Finding the right biaxial strain in the (110) plane for the density of HgTe (zinc blende)

At what biaxial strain in the (110) plane does the density of HgTe (zinc blende) reach 8.14 g/cm³, within 0.01 g/cm³? Calculations with PBEsol in ABINIT answer the question. Runs were possible at a fixed set of values, namely -3, -2, -1 and 0 %.

A first run at -1 % returns 7.97 g/cm³. A known effect guides the next step: stretching a crystal usually lowers its density. The value so far is too low. So the search moves to -2 %. That run gives 8.06 g/cm³. The last two runs define a straight line. It hits the target at roughly -2.9 %. At -3 %, the nearest setting, the value is 8.14 g/cm³. That is within the tolerance, so the search ends here.

All of the calculations described so far appear below. They are listed in the order they were run.

| strain (%) | density (g/cm³) |
|---|---|
| -1 | 7.97 |
| -2 | 8.06 |
| -3 | 8.14 |